A search was made for the biaxial strain in the (11-20) plane that brought the minimum direct gap of LaLuAl2O6 (P-3m1) to 3.52 eV, within 0.01 eV, using calculations with PBE in GPAW 26.7.0. Only the settings 0, +0.75, +1.5 and +2.25 % were accessible to the calculations.

At 0 %, the initial calculation yielded 3.58 eV. Because the opening run sat at an extreme of the range and its result exceeded the target, the search continued from the one side left open. Setting +1.5 % was tried next and yielded 3.52 eV. This value satisfied the tolerance set for the target, and the search finished after two runs in total.